Finding the biaxial strain in the (001) plane that gives NaVO2 (C2/m) a chosen volume per atom

The question here is at which biaxial strain in the (001) plane the volume per atom of NaVO2 (C2/m) reaches 10.005 Å³, to within 0.010 Å³. We answer it with PBEsol calculations in VASP 6.6.1. The runs are restricted to -1, -0.5, 0, +0.5 and +1 %. No other settings can be used.

At +0.5 %, the first value obtained is 10.081 Å³. The value so far is too high. Since stretching a crystal usually gives it more volume, the next run moves to -0.5 %, which gives 9.940 Å³.

From a straight line through the last two runs, the target should lie near -0.04 %. A run at 0 %, the nearest setting on offer, gives 10.010 Å³. That is close enough to the target of 10.005 Å³, and the search stops after three runs.